The task is to find the strain along [11-20] under uniaxial stress that gives AlN (wurtzite) a maximum zone-centre phonon frequency without LO shift of 710.88 cm⁻¹, to within 0.40 cm⁻¹. The runs use PBEsol in VASP 6.6.1. Calculations are available only at the following settings: -1.5, -0.75, 0, +0.75 and +1.5 %.

We start at 0 % and obtain 715.28 cm⁻¹.

This is too high, and one run does not show which way to go. A second run at +1.5 % gives 711.11 cm⁻¹. With this value inside the tolerance, no further runs are needed.